Using GPAW with PBE, we calculate the formation energy of 11 crystals of three elements, one at a time, looking for a value of −2.7651 eV/atom within 0.1000 eV/atom.

Each candidate is listed below together with its mean atomic mass, which is known in advance.

| candidate | structure | mean atomic mass (u) |
|---|---|---|
| LiCdAg2 | Heusler | 84 |
| K2HCl | R-3m | 29 |
| SrRuO3 | P4/mmm | 47 |
| ZrAl2Ge | Pmm2 | 54 |
| ZrHfGe2 | Pmmn | 104 |
| TiSiO4 | Fmmm | 23 |
| In2CuAu | P-3m1 | 123 |
| InAg9Bi2 | P-6m2 | 125 |
| Fe2Co3Ni | P3m1 | 58 |
| Nb3AsP2 | Imm2 | 69 |
| TiWO5 | Pmn2_1 | 45 |

Earlier results for crystals of three elements show that those with a higher mean atomic mass mostly have a higher formation energy, and we use this to guide the choice.

1. The search begins with TiWO5, for which the result is −2.4416 eV/atom.
2. To bring the value down, we pick a crystal with a lower mean atomic mass: K2HCl, at 29 u. This gives −1.0859 eV/atom.
3. Contrary to the rule of thumb, K2HCl takes us further from the target. Clearly the mean atomic mass does not decide everything, but we carry on. To bring the value down, we pick a crystal with a lower mean atomic mass: TiSiO4, at 23 u. This gives −2.8210 eV/atom.

This is the crystal we were looking for, so the search stops here.